Which of 11 crystals that contain lithium has an elastic constant C13 of 17.92 GPa, within 2.00 GPa? Calculations with PBEsol in SIESTA 5.4.2 are run for one candidate at a time. For each candidate, earlier calculations provide the formation energy. They are summarised below.

| candidate | structure | formation energy (eV/atom) |
|---|---|---|
| Li3Bi | P6_3/mmc | -0.54 |
| Li4BrN | R-3m | -1.00 |
| Li3VO4 | I-42m | -2.47 |
| Li6BrClO2 | P4/mmm | -1.99 |
| LiInTe2 | I-42d | -0.58 |
| LiInO2 | R-3m | -1.84 |
| LiHgC12 | P6/mmm | 0.14 |
| LiGaSe2 | I-42d | -0.91 |
| LiAg2 | P-3m1 | -0.11 |
| LiInSe2 | I-42d | -0.87 |
| Li4IN | R-3m | -0.87 |

Earlier work on crystals that contain lithium links the formation energy to the elastic constant C13 inversely. Where the formation energy is higher, the elastic constant C13 mostly falls. This guides the selection.

1. LiHgC12 is calculated first. The result is -1.15 GPa.
2. The result is below the target. Moving to a lower formation energy leads to Li4IN, whose formation energy is -0.87 eV/atom. The calculation gives 17.35 GPa.

This crystal meets the target of 17.92 GPa within the tolerance. Two runs were needed in total.